Using r2SCAN in VASP 6.6.1, we calculate the minimum direct gap of 10 crystals that contain silver one at a time until one comes to 0.210 eV, within 0.050 eV. The calculations start from structures that had already been relaxed with PBE. The mean atomic mass of each candidate is already known and is listed below.

```
candidate           mean atomic mass (u)
TaNbAg2O6 (C2)                     58.56
Ag6TeSI2 (C2)                     106.07
NaLi4Ag3S4 (P-43m)                 41.88
HfAg2WS6 (R3)                      77.04
KAg2AsO4 (I-42m)                   49.22
Ag2O (Pn-3m)                       77.25
KAgH2O2 (Pm)                       30.16
Li2Al3AgO6 (C2/m)                  24.89
Ag2CO3 (P2_1/m)                    45.96
CuAgN2O4 (Cm)                      32.93
```

To choose the next candidate, we rely on a trend seen in earlier results for crystals that contain silver: a higher mean atomic mass mostly comes with a smaller minimum direct gap.

NaLi4Ag3S4 goes first, with a minimum direct gap of 1.489 eV. That is too high, so next comes a crystal with a higher mean atomic mass: Ag2O, whose mean atomic mass is 77.25 u. It gives 0.190 eV. The value agrees with the target within the tolerance, and the search is complete after two runs.